Which of the crystals of four elements has the wanted effective hole mass

The task is to find, among 15 crystals of four elements, one with an effective hole mass of 1.412 mₑ, within 0.060 mₑ. Candidates are calculated one by one with PBEsol in SIESTA 5.4.2. All structures come from an earlier relaxation with PBE. The band gap of every candidate has been calculated before. These values appear in the table.

```
candidate	structure	band gap (eV)
Ga2B3P2N3	Cm	1.02
MgZn4CdO6	P3m1	0.35
YScAl2N4	Pmm2	0.71
LuYGa2O6	P4/mmm	2.80
LaAl2BiO6	R32	2.54
NaNb2HO6	R3	2.69
Zn8TeSe3S4	Pm	0.76
Al3GaPN3	P6_3mc	1.04
YScAlN3	Imm2	0.47
KZr2BiO6	Amm2	3.20
ScAl2BN4	P3m1	2.30
Al3In2B3N8	Pm	0.92
Al3Ga3In2N8	Pm	1.04
YScInN3	Imm2	1.08
RbLaZr2O6	Amm2	3.05
```

We rely on a trend seen in crystals of four elements. There, the effective hole mass is mostly larger when the band gap is larger. The trend applies only to crystals of four elements. First comes LuYGa2O6. The calculated effective hole mass is 0.766 mₑ. The value falls short. A larger band gap should help, so KZr2BiO6 (3.20 eV) is next. It gives 1.786 mₑ. A linear estimate from the last two results points to a band gap of about 3.05 eV. The closest candidate left is RbLaZr2O6, with 3.05 eV. Its result is 1.394 mₑ. This crystal is the one we were looking for. The search ends after three runs.